For TiCo2Ni (P4/mmm), the biaxial strain in the (100) plane giving a strain normal to the plane of 1.950 %, within 0.200 %, was sought. The runs used PBEsol in SIESTA 5.4.2. Runs were available for -1.6, -0.8, +0.8 and +1.6 %, and only for these.

At +1.6 %, the starting point, the result was -1.831 %. The value so far was too low. Because a crystal that is stretched in a plane usually gets thinner across it, the next run used -0.8 %, which gave 0.954 %.

Taking a straight line through the previous two runs, the target lay at about -1.66 %. -1.6 % was the nearest setting available and gave 1.978 %. This was within the tolerance, and the search ended after three runs.

All runs are collected in the table below, in the sequence in which they were performed.

| strain (%) | normal strain (%) |
|---|---|
| 1.6 | -1.831 |
| -0.8 | 0.954 |
| -1.6 | 1.978 |